We want to find, among 10 crystals of space group P-1, one whose band gap is 3.358 eV to within 0.100 eV. Each candidate is calculated in turn with PBEsol in VASP.

The following table lists the mean atomic mass of all candidates, which is already available.

```
candidate  mean atomic mass (u)
HfTaW2O8                     71
TiNbSbO6                     40
Sn2Sb2Te5                   124
KNaGa2O4                     33
SiGe2SnO8                    35
Sb4S5O5                      52
Hf2SiSnO8                    53
Zn2PHO5                      27
AgSnF6                       43
Li2NiW2O8                    44
```

For crystals of space group P-1, earlier results suggest that the mean atomic mass and the band gap mostly move in opposite directions, so those with a higher mean atomic mass tend to have a smaller band gap. This guides the choice.

The search begins with Sn2Sb2Te5, at 0.000 eV. Below target. The next choice is Hf2SiSnO8, with a lower mean atomic mass of 53 u. Its result is 2.952 eV. Drawing a straight line through the two latest results suggests a mean atomic mass of roughly 43 u. The closest remaining crystal is AgSnF6, at 43 u, which yields 0.000 eV. For AgSnF6 the result went away from the target despite its mean atomic mass, a reminder that the rule of thumb is only rough. The search continues. Because the result is too low, we choose Zn2PHO5 next, whose mean atomic mass of 27 u is lower. Its value is 3.335 eV. With this result the search is complete, as this crystal is the one we set out to find.